The band gap of Y2C3N6 (C2/m) as a function of the biaxial strain in the (001) plane

This part of the report searches for the biaxial strain in the (001) plane that gives Y2C3N6 (C2/m) a band gap of 4.65 eV, within 0.02 eV, based on calculations with GLLB-SC in GPAW. These calculations start from crystal structures which had been relaxed with HSE06 beforehand. Only the settings -4.5, -3, -1.5 and 0 % were available for the runs.

The search begins at -1.5 %, where the result is 4.89 eV.

This is too high, and one run alone does not show which way to go, so a second run was made at 0 %, which gives 4.98 eV.

Drawing a straight line through the last two results, the target would be reached at about -5.5 %. The closest setting available is -4.5 %, and it gives 4.66 eV.

That is within the tolerance, so this run concluded the search.